This memo records a search for the pressure at which Si3N4 (P6_3/m) has a maximum zone-centre phonon frequency without LO shift of 1069.06 cm⁻¹, within 4.00 cm⁻¹, using PET-MAD-S 1.6 in UPET 0.3.1. The accessible settings are limited to 0, 4, 8 and 16 GPa.

At 0 GPa, the first result is 1045.39 cm⁻¹. The extreme setting used first gave a value below the target, so the search continues on one side only, with 8 GPa. The result is 1087.55 cm⁻¹. A straight line through the last two runs reaches the target at about 4.5 GPa. The nearest available setting is 4 GPa, which gives 1066.88 cm⁻¹. This is within tolerance of the target, and the search ends.